At which biaxial strain in the (0001) plane does the in-plane stress of Zr2NbN3 (P-3m1) reach 8.4 GPa, within 0.9 GPa? Calculations with PBEsol in VASP 6.6.1 should answer this. Only a fixed set of settings can be run here: -2, -1, +1 and +2 %.

The search begins at -2 %, with a result of -9.2 GPa.

So far the result is too low. We know that more stretching needs more tensile stress. That points to +1 %, which gives 4.5 GPa.

Going by a straight line through the last two results, the target should be near +1.9 %. At +2 %, the nearest setting, we get 8.7 GPa.

That matches 8.4 GPa within the tolerance, so no more runs are needed.